### Adjusting the biaxial strain in the (0001) plane to set the strain normal to the plane of WMo3Se4S4 (P3m1)

Using PBE+D3(BJ) in VASP, we seek the biaxial strain in the (0001) plane for which the strain normal to the plane of WMo3Se4S4 (P3m1) comes to 0.376 %, allowing a tolerance of 0.070 %. Only the settings -2, -1, +1 and +2 % were available for the calculations, and any answer must be drawn from them.

The search opens with a run at +1 %, which gives -0.355 %. The value so far was too low. Because a crystal that is stretched in a plane usually gets thinner across it, the next run used -2 %, which gave 0.750 %.

From the last two runs, a linear estimate puts the target at roughly -1.0 %. At -1 %, the closest setting available, the result is 0.374 %. The result falls within the tolerance, which ends the search after three runs.